## A screen of crystals of the CsCl type for a chosen elastic constant C44

The goal is an elastic constant C44 of 46.82 GPa, within 2.00 GPa, among 13 crystals of the CsCl type. Each candidate is calculated in turn, using MACE-MPA-0 in MACE.

The table below lists the mean nearest-neighbour distance for each candidate, as known from earlier calculations.

```json
[
  {"candidate": "ScCu", "mean nearest-neighbour distance (Å)": 2.82},
  {"candidate": "CoSi", "mean nearest-neighbour distance (Å)": 2.38},
  {"candidate": "YRh", "mean nearest-neighbour distance (Å)": 2.98},
  {"candidate": "HfCo", "mean nearest-neighbour distance (Å)": 2.73},
  {"candidate": "ScPd", "mean nearest-neighbour distance (Å)": 2.87},
  {"candidate": "LaZn", "mean nearest-neighbour distance (Å)": 3.26},
  {"candidate": "CaIn", "mean nearest-neighbour distance (Å)": 3.35},
  {"candidate": "YMg", "mean nearest-neighbour distance (Å)": 3.30},
  {"candidate": "AlPt", "mean nearest-neighbour distance (Å)": 2.67},
  {"candidate": "ScAl", "mean nearest-neighbour distance (Å)": 2.94},
  {"candidate": "RuGe", "mean nearest-neighbour distance (Å)": 2.62},
  {"candidate": "YAg", "mean nearest-neighbour distance (Å)": 3.16},
  {"candidate": "TiNi", "mean nearest-neighbour distance (Å)": 2.61}
]
```

Earlier results for crystals of the CsCl type show that those with a larger mean nearest-neighbour distance mostly have a lower elastic constant C44. This guides the choice of candidates.

For YAg, the first candidate, the result is 35.47 GPa. Since the result falls short, the next pick has a smaller mean nearest-neighbour distance: YRh at 2.98 Å, yielding 36.86 GPa. Below target, so we choose a smaller mean nearest-neighbour distance. ScPd (2.87 Å) gives 40.49 GPa. A linear estimate based on the last two results gives a mean nearest-neighbour distance of about 2.68 Å. Of the remaining crystals, AlPt is closest at 2.67 Å, and its result is 71.81 GPa. A straight line through the last two results puts the target at a mean nearest-neighbour distance of about 2.83 Å. Of the candidates left, ScCu comes nearest with 2.82 Å, and it gives 45.02 GPa. The search is therefore over: this crystal meets 46.82 GPa.